Among films that contain gallium, one crystal with the wanted electron affinity

Calculations with PBE in SIESTA are made for one candidate after another, to find which of 12 films that contain gallium has an electron affinity of 3.45 eV within 0.05 eV.

The table below lists the band gap for each candidate, taken from earlier calculations.

\begin{tabular}{lrrr}
\hline
candidate & crystal structure & film & band gap (eV) \\
\hline
GaInSbP(11-20) & P3m1 & 6.4 Å & 0.355 \\
Al3GaSb4(11-20) & R3m & 4.4 Å & 1.446 \\
Ga2SbAs(11-20) & P3m1 & 6.3 Å & 0.575 \\
GaInSe3(11-20) & R3c & 3.4 Å & 0.600 \\
Al5GaN6(10-10) & P31m & 9.4 Å & 2.835 \\
Al3GaAs3P(11-20) & R3m & 10.0 Å & 0.850 \\
GaSb(110) & zinc blende & 17.6 Å & 0.390 \\
Ga5InAs3P3(10-10) & P31m & 12.0 Å & 1.326 \\
Ga3Sb2P(010) & Imm2 & 12.7 Å & 0.300 \\
AlGaSbP(11-20) & R3m & 6.2 Å & 0.204 \\
AlGa2In2As5(11-20) & R3m & 4.2 Å & 1.764 \\
GaInS3(010) & Cm & 7.6 Å & 1.578 \\
\hline
\end{tabular}

For films that contain gallium, previous results indicate that the electron affinity is mostly smaller where the band gap is larger. Candidates are chosen accordingly. The calculation for Ga2SbAs(11-20), the first candidate, gives an electron affinity of 4.34 eV. The result exceeds the target, so the search turns to a larger band gap. With AlGa2In2As5(11-20), whose band gap is 1.764 eV, the value is 3.47 eV. At 3.47 eV, the result for AlGa2In2As5(11-20) meets the target of 3.45 eV, and the search ends after two runs.